The aim is to find the biaxial strain in the (001) plane that gives Na2SO4 (Fddd) a volume per atom of 13.1 Å³, to within 0.1 Å³. We run calculations with MACE-MPA-0+D3(BJ) in MACE to find it. Only the following settings are possible for the runs: -1.5, 0, +1.5 and +3 %.

At 0 %, the first run gives 12.7 Å³.

The value so far is too low. We know that stretching a crystal usually gives it more volume. So the next run used +1.5 %. It gave 13.0 Å³. So the target of 13.1 Å³ is met within the tolerance. It took two runs.